How the biaxial strain in the (001) plane controls the minimum direct gap of CsCdF3 (cubic perovskite)

We want to know the biaxial strain in the (001) plane for which the minimum direct gap of CsCdF3 (cubic perovskite) comes to 4.62 eV within 0.01 eV. Calculations with LDA, carried out in SIESTA, will tell us. Only -2.4, -1.6, -0.8 and 0 % are available as settings for the runs, and any answer must be chosen from among them.

As a starting point we take 0 %, and the result is 4.51 eV. Run one took an extreme setting and fell short. Settings on one side are all that is left. Trying -0.8 % gives 4.57 eV.

Fitting a straight line through the last two runs, we expect the target at about -1.47 %, so the next run is at -1.6 %, the nearest possible setting. It gives 4.62 eV. The result is within the accepted tolerance, so we can stop.